# Screening crystals that contain aluminium by band gap

We look for a crystal with a band gap of 1.3 eV within 0.1 eV among 11 crystals that contain aluminium. Each candidate gets its own PBE+U calculation in Quantum ESPRESSO 7.5. A relaxation with PBEsol provides the crystal structures used here. The table below lists the known mean atomic mass of each candidate.

```
candidate   structure  mean atomic mass (u)
AlCuSe2         I-42d                    62
AlGaCu2O4       P-3m1                    36
AlGaIn2O4       P-3m1                    49
Zn3AlInO6         R3m                    39
AlGaAg2O4       P-3m1                    47
AlFeBi2O6          R3                    60
Na2AlGaO4       P-3m1                    26
Al2CuAgSe4        I-4                    68
ScZnAlO4          R3m                    29
TaNbAl2O8        Imm2                    38
MgZnAl4O8       F-43m                    23
```

Earlier results on crystals that contain aluminium guide the search. In that group, crystals whose mean atomic mass is higher mostly have a smaller band gap. ScZnAlO4 comes first. Its band gap is 3.6 eV. The value lies above the target, so the next candidate has a higher mean atomic mass: AlFeBi2O6 at 60 u, giving 2.1 eV. Since the value is too high, we choose Al2CuAgSe4, with a higher mean atomic mass of 68 u, and obtain 1.3 eV. This meets the target 1.3 eV, so this crystal is the one we look for. The search ends after three runs.